**Finding the biaxial strain in the (11-20) plane that gives Sc2GaInO6 (R3) a chosen band gap**

The question here is at which biaxial strain in the (11-20) plane the band gap of Sc2GaInO6 (R3) reaches 3.539 eV, within 0.010 eV. I answered it with PBEsol calculations in VASP. Results can be computed for -2, -1, 0, +1 and +2 %, but not for any other setting.

At 0 %, the first run gives 3.716 eV. The first result is too high. It is not yet clear which way to go. To find out, a run at −2 % follows. It gives 3.742 eV. The result got worse after the last step. So I went the other way, to +1 %. There the result is 3.633 eV. The last change helped, but the target is still not met. The next setting, +2 %, goes further in the same direction. It gives 3.544 eV. This is within the tolerance. The search is complete.

The runs described so far are listed below. The first run is at the top.

```json
[
  {"strain (%)": 0, "band gap (eV)": 3.716},
  {"strain (%)": -2, "band gap (eV)": 3.742},
  {"strain (%)": 1, "band gap (eV)": 3.633},
  {"strain (%)": 2, "band gap (eV)": 3.544}
]
```